Target: lattice thermal conductivity at 300 K of SiC (zinc blende) equal to 461 W/(m K), tolerance 1 W/(m K). Variable: strain along [110] under uniaxial stress. Method: PBEsol. Program: VASP 6.6.1. Runs are available only at the following settings: 0, +0.8, +1.6 and +2.4 %.

At 0 %, the calculated value is 464 W/(m K).

The initial run, at the outermost available setting, gave a value that is too high. One side of the range is left. +0.8 % is tried next and yields 461 W/(m K). This value lies within the tolerance around the target of 461 W/(m K), so the search stops here.